The question here is which biaxial strain in the (001) plane brings the band gap of BaTe (rock salt) to 1.431 eV, within 0.003 eV. We answer it with PBEsol calculations in GPAW. The possible settings are -2, -1, 0, +1 and +2 %. Runs at other values are not an option.

A first calculation at -2 % yields 1.293 eV. The opening run sat at one end of the range of settings, and its value was too low. With only one direction left to explore, we move to -1 %, which produces 1.352 eV. A straight line through the last two runs reaches the target at about +0.3 %. The nearest available setting is 0 %, which gives 1.407 eV.

That was a step the right way, but not a big enough one. At +2 %, further along, the result is 1.442 eV. A linear estimate from the last two runs points to about +1.4 %. The nearest setting we can use is +1 %, and it gives 1.425 eV. Neither +1 % nor +2 % works. These neighbouring settings give results on either side of the target of 1.431 eV, but both fall outside the tolerance. The best we can do is +1 %, which gives 1.425 eV, while a straight line between the two results crosses the target at about +1.4 %.

All of the runs mentioned so far are collected below, in the order they were done.

```
strain (%)  band gap (eV)
-2                  1.293
-1                  1.352
0                   1.407
2                   1.442
1                   1.425
```